Goal: find the biaxial strain in the (0001) plane that gives NiAs (NiAs type) a strain normal to the plane of −0.94 %, to within 0.20 %. Method: LDA in GPAW. The available settings are -2, -1, +1 and +2 %. No other values can be run.

At +2 %, the first run gives −1.75 %. The current result is too low. We know that a crystal that is stretched in a plane usually gets thinner across it. So we move to −1 %. The result there is 0.98 %. Draw a straight line through the last two points. It hits the target near +1.1 %. The next run is at +1 % and gives −0.91 %. The tolerance is met, and no further run is needed.

For reference, the full list of runs follows. They are in the order they were done.

| strain (%) | normal strain (%) |
|---|---|
| 2 | −1.75 |
| −1 | 0.98 |
| 1 | −0.91 |